Which pressure gives MgCd2Sn3O6 (P4mm) a mean nearest-neighbour distance of 2.169 Å, within 0.002 Å, is the question here, and calculations with SevenNet-l3i5+D3(BJ) in SevenNet 0.13.0 settle it. Only the settings 0, 1.5, 3 and 4.5 GPa enter the calculations, so the answer must come from among them.

The search starts at 3 GPa, where the result is 2.149 Å. The search now has a value that is too low. Because pressure usually brings the atoms closer together, it turns to 1.5 GPa, and this run produces 2.158 Å. The two most recent runs define a straight line that meets the target at about −0.3 GPa. The run at 0 GPa, the nearest available setting, gives 2.170 Å. With this result inside the tolerance, the search concludes.